The question here is which biaxial strain in the (0001) plane brings the volume per atom of ScGaIn2O6 (R3) to 11.813 Å³, with a tolerance of 0.020 Å³. The runs were done with SevenNet-l3i5 in SevenNet 0.13.0. Only the settings -3.6, -2.4, -1.2 and 0 % are available for runs.

We start at 0 % and obtain 12.110 Å³. Because stretching a crystal usually gives it more volume, a value that is too high calls for −2.4 % next. This run gives 11.807 Å³. This is within the tolerance, so the search ends here. Interpolation between the runs gives about −2.35 % for exactly 11.813 Å³.